Calculations with SCAN in VASP 6.6.1 are made, candidate by candidate, to find which of 9 crystals of three elements reaches a degree of spin polarisation near the Fermi level of 31.2 % within 3.0 %. All structures had previously been relaxed using PBEsol. Values of mean atomic mass, already known, are tabulated for the candidates below.

| candidate | mean atomic mass (u) |
|---|---|
| CoRhRu (P3m1) | 87.6 |
| Cs2CrCl4 (I4/mmm) | 65.7 |
| Mn2FeCo (P4/mmm) | 56.2 |
| SrRuO3 (cubic perovskite) | 47.3 |
| Fe4TeSe3 (Pmm2) | 73.5 |
| Fe3NiN (Pm-3m) | 48.0 |
| NbRuO4 (Cmmm) | 43.0 |
| TaCrC2 (R-3m) | 64.2 |
| NbVO4 (Cmmm) | 34.6 |

The choice is guided by earlier results for crystals of three elements, in which a higher mean atomic mass mostly came with a lower degree of spin polarisation near the Fermi level.

1. The search starts with Cs2CrCl4, which gives 100.0 %.
2. With the result too high, CoRhRu is calculated next, as its mean atomic mass of 87.6 u is higher. The value obtained is 11.2 %.
3. A lower mean atomic mass is sought because the last value is too low. The candidate Fe4TeSe3 (73.5 u) is taken and gives 28.4 %.

This result is close enough to 31.2 %, and the crystal is taken as the one sought. In total, three runs were made.